We wish to determine the pressure that brings the density of TiSnTe4 (P-3m1) to 6.48 g/cm³, to within 0.06 g/cm³. The calculations are made in VASP 6.6.1 with rev-vdW-DF2. In the present case, a calculation can be run at 0, 1.5, 3, 4.5 and 6 GPa only.

The first run, at 0 GPa, gives 6.35 g/cm³. Our result is too low, and we use what is known to decide the next step. As pressure raises the density, the appropriate setting is 3 GPa. With it we obtain 6.85 g/cm³.

The runs at 0 GPa and 3 GPa lie on either side of the target. We therefore choose 1.5 GPa, which lies between them, and obtain 6.63 g/cm³. At this stage we have tried the neighbouring settings 0 GPa and 1.5 GPa. The target of 6.48 g/cm³ lies between their results, but neither falls within the tolerance, so the search stops here. The nearest result belongs to 0 GPa and equals 6.35 g/cm³. A linear estimate places the target at roughly 0.7 GPa.